Calculations with RPBE, run in SIESTA 5.4.2, are made one candidate at a time to find which of 11 crystals of three elements reaches an effective electron mass of 0.287 mₑ, within 0.050 mₑ. The crystal structures had been relaxed with PBEsol before these calculations.

The band gap of each candidate is known from earlier calculations and is listed below.

| candidate | band gap (eV) |
|---|---|
| AlInO3 (R3c) | 2.6 |
| SnSiO4 (I4_1/amd) | 2.2 |
| Si3GeO8 (P3) | 5.0 |
| LaScO3 (P2_1/m) | 4.2 |
| SnSiO4 (C222_1) | 3.1 |
| YNbO4 (P2/c) | 3.4 |
| LuYO3 (P-3m1) | 4.2 |
| SnSiO4 (P2_1) | 2.5 |
| Ge3CO8 (C2) | 3.6 |
| CdSnO3 (R32) | 0.6 |
| In2AsP (Pm) | 0.4 |

Within crystals of three elements, those with a larger band gap have mostly shown a larger effective electron mass in earlier results, and this guides the search. Calculating SnSiO4 (C222_1) first gives an effective electron mass of 0.589 mₑ. The result lies above the target. The next candidate therefore has a smaller band gap: SnSiO4 (P2_1), at 2.5 eV, which gives 0.580 mₑ. Since the value is too high, we turn to SnSiO4 (I4_1/amd), with a smaller band gap of 2.2 eV. The result is 0.314 mₑ. This crystal is the one that was looked for, and the search ends here.